The question here is which biaxial strain in the (001) plane gives MnRh (CsCl type) an in-plane stress of 2.35 GPa, within 0.40 GPa, and we settled it with MACE-MPA-0 calculations in MACE. The available runs are restricted to -2, -1, +1 and +2 %, and intermediate settings were not computed.

The first run, at -1 %, gives -2.11 GPa. So far the result is too low. Because more stretching needs more tensile stress, the search continued with +2 % and obtained 4.68 GPa. From a straight line through the two latest points, the target should lie at about +1.0 %. The closest setting, +1 %, gives 2.30 GPa. That is close enough to the target, 2.35 GPa, and the search stops here after three runs.